# Which of the cadmium-doped crystals has the wanted change in volume per atom

Question: which of 11 cadmium-doped crystals has a change in volume per atom of 1.6 %, within 0.1 %? Change in volume per atom was calculated one candidate at a time with PBEsol in Quantum ESPRESSO. The distance to the site's neighbours of each candidate is known from earlier calculations:

\begin{tabular}{lrrr}
\hline
candidate & crystal structure & defect & mean distance to neighbours (Å) \\
\hline
LiNbS3 & R-3 & Cd-doped, cell of 30 atoms & 2.662 \\
Sc5AlN6 & P2/m & Cd-doped, cell of 24 atoms & 2.358 \\
Li2O & antifluorite & Cd-doped, cell of 48 atoms & 2.289 \\
Ti4C3 & R-3m & Cd-doped, cell of 28 atoms & 2.348 \\
Sc2AlInN4 & Pmm2 & Cd-doped, cell of 32 atoms & 2.366 \\
AlF3 & R-3c & Cd-doped, cell of 32 atoms & 2.089 \\
Al2CuRu & P4/mmm & Cd-doped, cell of 32 atoms & 2.650 \\
AlInO2 & P6\_3/mmc & Cd-doped, cell of 32 atoms & 2.316 \\
Al2PN & P3m1 & Cd-doped, −2\% biaxial strain in the (0001) plane, cell of 36 atoms & 2.182 \\
GaAlN2 & Pmn2\_1 & Cd-doped, cell of 32 atoms & 2.172 \\
Al10WMo & P312 & Cd-doped, cell of 36 atoms & 2.827 \\
\hline
\end{tabular}

Among cadmium-doped crystals, a larger distance to the site's neighbours has mostly gone with a smaller change in volume per atom in earlier results, so the search uses that.

Cd-doped Ti4C3 first: 1.4 %. Too low, so next a crystal with a smaller distance to the site's neighbours: Cd-doped AlInO2 (2.316 Å), which gives 0.1 %. Cd-doped AlInO2 goes the wrong way relative to the trend. Distance to the site's neighbours alone does not decide the outcome. Since the value is too low, a smaller distance to the site's neighbours is needed. Cd-doped AlF3, with 2.089 Å, gives 3.3 %. Fitting a line through the last two results gives a distance to the site's neighbours of roughly 2.210 Å. Of the remaining crystals, Cd-doped Al2PN comes closest with 2.182 Å, and gives 1.6 %. This crystal meets the target within the tolerance. Total: four runs.